# Biaxial strain in the (010) plane as a means of setting the volume per atom of Mo3SnS8 (Pmm2)

We seek the biaxial strain in the (010) plane at which the volume per atom of Mo3SnS8 (Pmm2) equals 18.50 Å³ to within 0.05 Å³. The calculations use PBE+D3(BJ) as implemented in VASP 6.6.1. Runs are limited to -1.2, 0, +1.2 and +2.4 %, and no intermediate settings are available.

We begin at +1.2 %, which gives 18.86 Å³. So far the value is too high. It is known that stretching a crystal usually gives it more volume. The search therefore moves to 0 %, which gives 18.53 Å³. The deviation from the target is now within the tolerance. In all, two runs were made.